**Tuning the volume per atom of TaVMoO8 (Cm) through the strain along [001] under uniaxial stress**

The aim is to find the strain along [001] under uniaxial stress that brings the volume per atom of TaVMoO8 (Cm) to 13.68 Å³ within 0.02 Å³. We calculate this with PET-OMat-S in UPET. We compute this quantity only at -2, -1, 0, +1 and +2 %.

The search begins at 0 %, which yields 13.76 Å³. Because stretching a crystal usually gives it more volume and the present value is too high, we choose -1 % as the next setting. It gives 13.67 Å³. The result meets the tolerance, and no further runs are needed.